## Picking out a crystal of wanted volume per atom from crystals of space group Fmm2 that contain sulfur

Among 10 crystals of space group Fmm2 that contain sulfur, we look for a volume per atom of 25.4 Å³ within 0.2 Å³. Candidates are run one after another with LDA in SIESTA 5.4.2.

For guidance, the known mean atomic mass of every candidate is listed here.

```json
[
  {"candidate": "ZnAg2GeSe2S2", "mean atomic mass (u)": 71.98},
  {"candidate": "ZnAu2GeSe2S2", "mean atomic mass (u)": 94.25},
  {"candidate": "ZnCu2PbSe2S2", "mean atomic mass (u)": 77.72},
  {"candidate": "ZnCu2GeSe2S2", "mean atomic mass (u)": 60.90},
  {"candidate": "Pb2SeS3", "mean atomic mass (u)": 98.26},
  {"candidate": "Li2ZnGeSe2S2", "mean atomic mass (u)": 46.74},
  {"candidate": "TiAg4Se2S2", "mean atomic mass (u)": 77.93},
  {"candidate": "Pb2Se3S", "mean atomic mass (u)": 113.90},
  {"candidate": "ZnCu2SnSe2S2", "mean atomic mass (u)": 66.66},
  {"candidate": "TiZnCu2Se2S2", "mean atomic mass (u)": 57.80}
]
```

Earlier results for crystals of space group Fmm2 that contain sulfur show that those with a higher mean atomic mass mostly have a larger volume per atom. This guides the choice of candidates.

First up is ZnAu2GeSe2S2: 22.3 Å³. Since the result falls short, the next pick has a higher mean atomic mass: Pb2Se3S at 113.90 u, yielding 25.3 Å³. This crystal is the one sought, so the search ends after two runs.